The aim here is to find the number of layers at which the band gap of MoSe2 (R3m) equals 0.93 eV to within 0.04 eV. The calculations use r2SCAN+rVV10 as implemented in VASP. Structural relaxation preceded these calculations and was performed with PBE+D3(BJ). Calculations are available only at 1, 2, 3 and 4 layers.

The first run, at 2 layers, gives 1.22 eV.

The value exceeds the target, but one run alone does not reveal the direction to go. A second run at 3 layers gives 1.02 eV.

This moved toward the target without reaching it. Continuing in the same direction to 4 layers gives 0.92 eV.

The value falls within the tolerance, which ends the search after three runs.